We want the pressure at which SrTiGa2Pt2 (Imm2) has a lattice parameter b of 8.370 Å, within 0.005 Å. The calculations for this are done with PBEsol in SIESTA. For this question, the runs are limited to 0, 0.5, 1 and 2 GPa. Other settings cannot be computed here.

We start at 0.5 GPa and get 8.346 Å. The value so far is too low. Since pressure usually shortens the lattice parameters, the next run uses 0 GPa, and it gives 8.373 Å. This falls within the tolerance, so the search is finished. For exactly 8.370 Å, interpolation between the runs gives a setting of about 0.056 GPa.